Finding the pressure at which InP (wurtzite) attains a chosen maximum zone-centre phonon frequency without LO shift

The aim here is to find at which pressure the maximum zone-centre phonon frequency without LO shift of InP (wurtzite) comes to 336.2 cm⁻¹, within 0.5 cm⁻¹. I answer this with PBEsol calculations in SIESTA. Calculations can be carried out only at the following settings: 0, 0.5, 1 and 1.5 GPa.

I started the search at 0 GPa, which gave 327.0 cm⁻¹.

My first run, at an end of the range of settings, fell short of the target. With every remaining setting on one side of it, I continued with 0.5 GPa and obtained 330.3 cm⁻¹.

A straight line through the last two runs reaches the target at about 1.39 GPa. The nearest available setting is 1.5 GPa, which gave 336.5 cm⁻¹.

The result agrees with the target within the tolerance, and the search was complete after three runs.